**ZrNbO4 (P-4m2): setting the strain normal to the plane by biaxial strain in the (001) plane**

Target: a strain normal to the plane of -1.16 % for ZrNbO4 (P-4m2), within 0.10 %. The setting varied is biaxial strain in the (001) plane, and each run uses PBE in CP2K. The available settings are limited to -2.4, -1.2, +1.2 and +2.4 %.

The first run, at -2.4 %, gives 1.55 %. So far the value is too high. It is known that a crystal that is stretched in a plane usually gets thinner across it. Accordingly, -1.2 % is tried next and gives 0.71 %. A straight line through the last two runs reaches the target at about +1.5 %. The nearest available setting is +1.2 %, which gives -0.64 %. From the last two runs, a linear estimate places the target at roughly +2.1 %. The run at +2.4 %, the nearest setting, yields -1.19 %. The result is close enough to the target, and no further runs are needed.